Locating the biaxial strain in the (001) plane at which Hf2Ti3C2N3 (I4/mmm) reaches a target volume per atom

For Hf2Ti3C2N3 (I4/mmm), we search for the biaxial strain in the (001) plane that brings the volume per atom to 11.148 Å³ within 0.020 Å³. Each run is a PBE calculation in VASP. Only the settings 0, +0.8, +1.6 and +2.4 % can be computed, and the search is restricted to these values.

Our starting point is +0.8 %, which gives 11.020 Å³. The result so far is too low, and stretching a crystal usually gives it more volume. On that basis the search continues with +1.6 %, which returns 11.161 Å³. The result lies within the tolerance, which completes the search after two runs. An interpolation between the runs suggests that exactly 11.148 Å³ lies at about +1.526 %.